## Step by step: screening crystals of 5 elements for their formation energy

Here we search 12 crystals of 5 elements for one with a formation energy of -2.25 eV/atom, with a tolerance of 0.10 eV/atom. Each step is a PBEsol calculation in VASP 6.6.1 for a single candidate. Before starting, it helps to list what we already know: the mean atomic mass of every candidate.

| candidate | mean atomic mass (u) |
|---|---|
| SrCaZrSnO6 (P4mm) | 43 |
| Ba2CaGe4PbO12 (I4/mmm) | 50 |
| Sn2Pb2TeSeS2 (Pc) | 115 |
| Rb3Ga4TlTe4Se4 (C222) | 98 |
| Ba2NaCa4LiN2 (Amm2) | 49 |
| AlGa2InSb3As (Pm) | 90 |
| Na2HgSiTeSe3 (Cm) | 80 |
| CsRbNaYCl6 (F-43m) | 54 |
| BaAlGaBr2O3 (P-62c) | 55 |
| K2BaMgP2O8 (P-3m1) | 31 |
| Na4Zn4Sb2AsP (I4mm) | 59 |
| Al3Ga2In5Sb6As4 (Pm) | 91 |

When we look at earlier results for crystals of 5 elements, a higher mean atomic mass tends to go with a higher formation energy. That gives us a sensible way to choose. First up is Al3Ga2In5Sb6As4, for which we obtain -0.14 eV/atom. We are above the target, so we go to SrCaZrSnO6, whose mean atomic mass of 43 u is lower. This gives -2.79 eV/atom. A linear estimate from the last two results suggests a mean atomic mass of about 53 u. Among the crystals still left, CsRbNaYCl6 is nearest, at 54 u. Its result is -2.17 eV/atom. The search ends with CsRbNaYCl6, at -2.17 eV/atom. That meets the target, and it needed three runs.